The task is to find, among 9 crystals that contain arsenic, one whose band gap is 5.349 eV, within 0.050 eV. Candidates are calculated one after another with rSCAN in VASP 6.6.1.

We start from the formation energy of each candidate, known from earlier calculations:

| candidate | structure | formation energy (eV/atom) |
|---|---|---|
| BAsO4 | I-4 | -1.864 |
| Ag3As | P6_3/mmc | 0.110 |
| AlBSbAs | R3m | 0.285 |
| RbSr2AsI2 | P-6m2 | -1.644 |
| NaSr2AsI2 | P-6m2 | -1.578 |
| GaInAs2 | P-4m2 | -0.399 |
| In4SbAs3 | P-43m | -0.329 |
| AlBSbAs | P3m1 | 0.291 |
| Al4SbAs3 | P-43m | -0.519 |

Among crystals that contain arsenic, a higher formation energy has mostly gone with a smaller band gap in earlier results, and this guides which candidate we try. The first candidate is Al4SbAs3, with a band gap of 1.062 eV. Because the result is too low, BAsO4 is calculated next. Its formation energy of -1.864 eV/atom is lower, and it yields 5.358 eV. This crystal meets the target, and the search ends after two runs.